## Search over strain along [100] under uniaxial stress for a target volume per atom in NiCu3 (I4/mmm)

Goal: find the strain along [100] under uniaxial stress at which NiCu3 (I4/mmm) has a volume per atom of 11.013 Å³ within 0.004 Å³, using PBEsol calculations in VASP. Sampling is restricted to -2, -1, 0, +1 and +2 %, with nothing in between.

The search begins at 0 %, with a result of 11.051 Å³. The value so far is too high. Since stretching a crystal usually gives it more volume, the next run moves to -1 %, which gives 11.031 Å³. Drawing a straight line through the last two points puts the target near -1.9 %, so -2 % comes next and gives 11.014 Å³. The target of 11.013 Å³ is met within the tolerance, and the search is complete after three runs.

Run log, in chronological order:

| strain (%) | volume per atom (Å³) |
|---|---|
| 0 | 11.051 |
| -1 | 11.031 |
| -2 | 11.014 |